Question: at what biaxial strain in the (0001) plane is the in-plane stress of TaCuN2 (R-3m) equal to 9.301 GPa, within 1.000 GPa? Method: MACE-MPA-0 calculations with MACE. Keep in mind that runs can be done at -2.4, -1.2, +1.2 and +2.4 % and nowhere in between.

Start with -2.4 %: the result is -10.810 GPa. The current value is too low. Since more stretching needs more tensile stress, we choose +1.2 %, and the result is 4.990 GPa.

A straight line through the last two runs reaches the target at about +2.2 %. The nearest available setting is +2.4 %, which gives 9.408 GPa. This meets the target within the tolerance, and the search ends.